The question is simple: for which share of V replaced by Ti does the lattice parameter a of V (bcc) come to 2.992 Å, within a margin of 0.002 Å? Calculations with r2SCAN-L in VASP supply the answer. Any answer has to come from a short list, since runs are available at 0, 3.12, 6.25 and 12.5 % and nowhere in between.

We begin at 3.12 %, which yields 2.999 Å. So far the value is too high, and with a single run there is no telling which direction helps. At 6.25 %, the second run gives 3.008 Å.

A linear estimate from the last two runs points to roughly 0.7 %, so the next run is at 0 %, the nearest available, giving 2.993 Å. That lies within the tolerance, and no further runs are needed.